### Searching among films that contain tellurium for a given minimum direct gap

The task: find which of 10 films that contain tellurium reaches a minimum direct gap of 0.5 eV, within 0.1 eV, calculating one candidate at a time with PBEsol in VASP. The mean nearest-neighbour distance of the candidates, taken from earlier calculations, is listed below.

```
candidate          crystal structure    film  mean nearest-neighbour distance (Å)
Zn2TeSe(11-20)                   R3m   6.2 Å                                 2.45
MgCd2Te2Se(11-20)               P3m1   4.5 Å                                 2.63
GaInTeS2(010)                   Imm2   7.5 Å                                 2.43
MgTe(11-20)                 wurtzite  13.7 Å                                 2.75
In2TeS(100)                   Pmn2_1   4.2 Å                                 2.66
CdTe(110)                zinc blende   6.9 Å                                 2.77
Zn2HgTe2Se(100)                 Imm2   4.3 Å                                 2.51
Pb3TeSe2(110)                 I4/mmm   9.3 Å                                 3.01
Pb4Te3S(100)                    C2/m  21.8 Å                                 2.98
Zn2TeS(11-20)                    R3m   8.1 Å                                 2.36
```

Among films that contain tellurium, a larger mean nearest-neighbour distance mostly goes with lower values of minimum direct gap, according to earlier results. The search uses this.

Calculated first, GaInTeS2(010) gives 2.0 eV.

The value is too high, so Pb4Te3S(100) is tried next for its larger mean nearest-neighbour distance of 2.98 Å. It gives 0.7 eV.

This is above the target. A candidate with a larger mean nearest-neighbour distance should help, and Pb3TeSe2(110) has one, at 3.01 Å. Its result is 0.5 eV.

This crystal is the one looked for, found after three runs.